## Screening sheets that contain selenium by net spin moment per atom

To find which of 12 sheets that contain selenium reaches a net spin moment per atom of 0.73 μB (within 0.03 μB), I calculated candidates one after the other using PBE+D3(BJ) in GPAW 26.7.0. I have listed the density of states near the Fermi level for every candidate below, as known from earlier calculations.

```
candidate,form,DOS within 0.2 eV of the Fermi level (states/eV per atom)
VSe2,single layer,0.53
VSn2Se4S2,single layer,0.51
ZrHfVSe6,2 layers,0.50
Cr2SeS2,"parallel, S over Cr",0.69
VPt3Se8,single layer,0.33
MnFeTeSe,single layer,0.63
Mn4TeSe3,2 layers,0.55
VSnSe3S,single layer,0.47
Fe2TeSe,3 layers,0.63
Hf2VSe6,2 layers,0.47
ZrVSe2S2,single layer,0.49
YMoSe3,single layer,0.46
```

The guide here was a trend from earlier results for sheets that contain selenium, in which a higher density of states near the Fermi level mostly comes with a larger net spin moment per atom.

1. MnFeTeSe came first and gave 0.94 μB.
2. The value was above the target. Going to a lower density of states near the Fermi level meant Mn4TeSe3, at 0.55 states/eV per atom, which gave 0.71 μB.

Since this is within the tolerance, this crystal is the answer, found after two runs.